Calculations with HSE06@PBE in GPAW, made for one candidate at a time, are used to identify which of 11 crystals that contain silver has a band gap of 1.262 eV, within 0.100 eV. The calculations start from structures previously relaxed with LDA. Known values of the mean atomic mass for all candidates appear in the table below.

| candidate | structure | mean atomic mass (u) |
|---|---|---|
| YInAg2Te4 | P222_1 | 116 |
| Ag2ICl | R-3m | 95 |
| NaAg2SbS4 | I-42m | 61 |
| Ag2BrCl | R-3m | 83 |
| Li5AgCl6 | C2/m | 30 |
| LiTaNbAgO6 | R3 | 48 |
| NaAg2PS4 | P-42_1m | 50 |
| LaAgO2 | R-3m | 70 |
| AgGaS2 | I-42d | 60 |
| Ag2O | Pn-3m | 77 |
| NaAg2PS4 | P-42c | 50 |

Earlier results for crystals that contain silver show that those with a higher mean atomic mass mostly have a smaller band gap, and this guides the choice.

Calculation begins with AgGaS2, which gives 2.136 eV. The value is above the target. Moving to a higher mean atomic mass, the search turns to Ag2O (77 u), which gives 1.217 eV. With this value inside the tolerance, the search is complete after two runs.